This part of the data set asks at which biaxial strain in the (001) plane the mean nearest-neighbour distance of Ga2O3 (C2/m) reaches 1.8850 Å, within 0.0008 Å. The answer comes from calculations with GFN1-xTB in tblite. The data set contains runs for -1.6, -0.8, 0, +0.8 and +1.6 %, and for no other settings.

The search starts at 0 %, where the result is 1.8814 Å. The current value is too low, and stretching a crystal usually moves its atoms apart. The search therefore moves to +0.8 %, which gives 1.8851 Å.

The result is within the tolerance, so the search stops here. An interpolation between the runs puts the setting for exactly 1.8850 Å at about +0.778 %.